For Si3C (R3m), the goal is a mean nearest-neighbour distance of 1.9980 Å within 0.0008 Å, and the thickness of a film with (11-20) faces that gives it is sought through Tersoff calculations in LAMMPS. Only the settings 6.6, 9.9, 13.2 and 16.5 Å were available for the runs.

With the setting at 16.5 Å, the first result is 2.0067 Å.

Starting at the edge of the range produced a result that was too high. The search therefore continues on the one remaining side with 9.9 Å, for which the calculation gives 1.9978 Å. That result lies close enough to 1.9980 Å, so no further run is needed.